This search asks which of 16 crystals that contain fluorine has a density of 3.2 g/cm³ to within 0.1 g/cm³. Candidates are calculated one by one with MACE-MPA-0, using MACE. Below, each candidate is shown with its mean atomic mass, which is known beforehand.

| candidate | mean atomic mass (u) |
|---|---|
| LiMnF3 (Pccn) | 23.8 |
| Al2InF9 (P4/mmm) | 28.3 |
| AlNiF5 (Immm) | 25.8 |
| K2TeBrF6 (Fm-3m) | 40.0 |
| NaMgF3 (Pnma) | 20.9 |
| MnHgF4 (P-43m) | 55.3 |
| CrGaF5 (Immm) | 31.0 |
| CdF2 (Pnma) | 50.1 |
| KScCd2F8 (Cm) | 38.4 |
| KCuF3 (cubic perovskite) | 31.9 |
| Pt3PO4F3 (R3) | 67.0 |
| Rb2KAlF6 (Fm-3m) | 35.1 |
| RbVF3 (cubic perovskite) | 38.7 |
| KLuF4 (R-3m) | 48.3 |
| SrPdF4 (I4/mcm) | 45.0 |
| Sr2MnGaO5F (Pmmm) | 39.9 |

Among crystals that contain fluorine, a higher mean atomic mass has in earlier results mostly gone with a higher density, and we use this to pick the next candidate.

We start with KScCd2F8, which gives 3.4 g/cm³. We need a lower value, so we choose Rb2KAlF6 with its lower mean atomic mass of 35.1 u. It gives 3.4 g/cm³. This is too high, so we go to a crystal with a lower mean atomic mass: KCuF3, whose mean atomic mass is 31.9 u. It gives 3.9 g/cm³. With KCuF3, we moved away from the target, which the rule of thumb did not predict. The mean atomic mass alone does not decide the outcome. The search continues. Since the value is too high, we move to LiMnF3, which has a lower mean atomic mass (23.8 u). The result is 3.2 g/cm³. This crystal meets the target of 3.2 g/cm³, so the search stops after four runs.